Among 14 single layers, we look for one with an electron affinity of 3.3 eV, to within 0.1 eV. Calculations use SCAN in VASP 6.6.1, one candidate per run. The crystal structures had been relaxed with rev-vdW-DF2 before these calculations.

The table below lists the band gap for each candidate, taken from earlier calculations.

| candidate | band gap (eV) |
|---|---|
| SnO | 2.9 |
| MoTe2 | 1.2 |
| WSe2 | 1.7 |
| Ge2SeS | 1.5 |
| SnPbO2 | 2.9 |
| MoO3 | 1.9 |
| BN | 5.2 |
| GeC | 2.3 |
| CrBr3 | 2.5 |
| WS2 | 1.9 |
| Sn2AsBr | 0.7 |
| WMoTe4 | 1.2 |
| SnBiSbTe4 | 0.7 |
| SnSe | 1.1 |

Earlier results for single layers point to a trend. A larger band gap mostly comes with a smaller electron affinity, so we pick candidates accordingly.

First up is WMoTe4, which gives 3.7 eV.

The value is above the target. A larger band gap is therefore sought, and Ge2SeS (1.5 eV) is calculated next, giving 3.3 eV.

That matches the target within the tolerance. This crystal is the one we were looking for.